### Determination of the pressure that gives K2Zn3TeN2 (P6/mmm) a specified lattice parameter a

The search concerns K2Zn3TeN2 (P6/mmm) and asks which pressure brings its lattice parameter a to 6.127 Å, within 0.002 Å. The answer is obtained from LDA calculations in Quantum ESPRESSO 7.5. Calculations are available only at 0, 0.5, 1 and 1.5 GPa.

The first run, at 0 GPa, gives 6.154 Å. So far the result is too high. It is known that pressure usually shortens the lattice parameters. The search therefore moves to 0.5 GPa, and the result there is 6.141 Å. The last two results, joined by a straight line, point to about 1.04 GPa. The nearest available setting is used, at 1 GPa, and gives 6.128 Å. With this result inside the tolerance, the search is complete after three runs.